This part searches for a value of the share of In replaced by Ga that brings the maximum zone-centre vibration frequency of InN (wurtzite) to 653.66 cm⁻¹. Results within 6.00 cm⁻¹ count as a match. The method is r2SCAN, and the program is VASP. We were limited to runs at 0, 25, 50, 75 and 100 %.

A first run is made at 25 %. It gives 616.73 cm⁻¹.
The result is below the target. With only one run, the direction is not yet known. A second run at 0 % gives 578.21 cm⁻¹.
I drew a straight line through the last two results. It meets the target at about 49 %. The nearest setting is 50 %, which gives 651.92 cm⁻¹.
The result matches 653.66 cm⁻¹ within the tolerance. So the search stops after three runs.